**The maximum zone-centre phonon frequency without LO shift of Si3Ge (R3m) as a function of biaxial strain in the (0001) plane**

Using PBE in the unnamed plane-wave code, I searched for the biaxial strain in the (0001) plane that brings the maximum zone-centre phonon frequency without LO shift of Si3Ge (R3m) to 466.9 cm⁻¹, within 2.0 cm⁻¹. The settings are limited to -2, -1, 0, +1 and +2 %, so any run has to use one of them.

My first run was at 0 %. It gave 481.9 cm⁻¹. The value is too high, and one run alone does not show the direction. A second run at -2 % gave 502.1 cm⁻¹. This took the value further from the target. I went the other way, to +1 %, and got 471.2 cm⁻¹. That moved toward the target without reaching it. I continued to +2 % and got 466.2 cm⁻¹. Since this lies within the tolerance, no further runs were needed. The search took four runs in total.